**Looking among sheets that contain iodine for a set ionisation energy**

Aim: among 12 sheets that contain iodine, find one with an ionisation energy of 6.76 eV, within 0.03 eV. Candidates are calculated one by one with HSE06@PBE in GPAW 26.7.0. Geometries come from an earlier relaxation with PBE+D3(BJ).

Each candidate has a known band gap from earlier calculations. They are as follows.

| candidate | form | band gap (eV) |
|---|---|---|
| LaIO | 2 layers | 5.18 |
| Li4I2O | 2 layers | 5.53 |
| YBiI6 | single layer | 3.94 |
| YIO | 2 layers | 4.63 |
| LiIO4 | 2 layers | 4.01 |
| InAgI4 | 2 layers | 1.44 |
| MgHgI4 | single layer | 2.93 |
| CdGeI4 | 2 layers | 2.61 |
| Sb2SeSI2 | 2 layers | 2.12 |
| BiSbSe2I2 | single layer | 2.13 |
| BiSbI6 | 3 layers | 2.78 |
| BiIO | 3 layers | 2.31 |

In earlier results for sheets that contain iodine, the ionisation energy was mostly higher where the band gap was larger. This rule, limited to sheets that contain iodine, informs the selection. For InAgI4, the first candidate, the ionisation energy is 6.27 eV. Too low. The next candidate should have a larger band gap, so BiSbSe2I2 (2.13 eV) is tried. It gives 6.41 eV. On a linear estimate the target needs a band gap of about 3.85 eV. Among the remaining candidates, YBiI6 is closest at 3.94 eV. Its result is 7.07 eV. Linear estimate from the last two results: a band gap of about 3.09 eV. The closest remaining candidate is MgHgI4, at 2.93 eV. It gives 6.78 eV. This crystal is the one sought. The search is complete after four runs.